# Biaxial strain in the (0001) plane needed for a chosen density in Ga8Te3Se5 (P3m1)

At what biaxial strain in the (0001) plane does the density of Ga8Te3Se5 (P3m1) reach 4.889 g/cm³, within 0.020 g/cm³? Calculations with r2SCAN+D3(BJ) in GPAW were used to find out. Bear in mind that we can only look at 0, +1.5, +3 and +4.5 %, since those are the settings for which runs can be done here.

A first calculation at 0 % yields 5.201 g/cm³. The value so far is too high. Since stretching a crystal usually lowers its density, the next setting to try is +3 %, which gives 4.991 g/cm³. A straight line through the last two runs reaches the target at about +4.5 %. The nearest available setting is +4.5 %, which gives 4.897 g/cm³. That meets the target within the tolerance, which ends the search after three runs.